This section searches 9 crystals of space group P31m for one with a maximum zone-centre phonon frequency without LO shift of 226.7 cm⁻¹ to within 10.0 cm⁻¹, calculating the maximum zone-centre phonon frequency without LO shift of each candidate in turn with SevenNet-0 in SevenNet. The mean atomic mass of each candidate is already known:

| candidate | mean atomic mass (u) |
|---|---|
| GaIn5As2N4 | 70.8 |
| Al5GaAs2N4 | 34.2 |
| Ga6AsN5 | 46.9 |
| Na2SeO | 35.2 |
| Hg6Te3SeS2 | 144.1 |
| Cd6Te3SeS2 | 100.0 |
| Ta4CN | 125.0 |
| HfWN | 125.4 |
| YSc3Ga3In2N9 | 43.8 |

In earlier results for crystals of space group P31m, mean atomic mass and maximum zone-centre phonon frequency without LO shift mostly move in opposite directions, with a higher mean atomic mass corresponding to a lower maximum zone-centre phonon frequency without LO shift. Candidates are chosen accordingly. Run 1: YSc3Ga3In2N9, maximum zone-centre phonon frequency without LO shift 573.9 cm⁻¹. The result is too high. Hg6Te3SeS2, with a higher mean atomic mass of 144.1 u, follows and gives 225.8 cm⁻¹. This crystal satisfies the tolerance for the target value 226.7 cm⁻¹, which ends the search after two runs.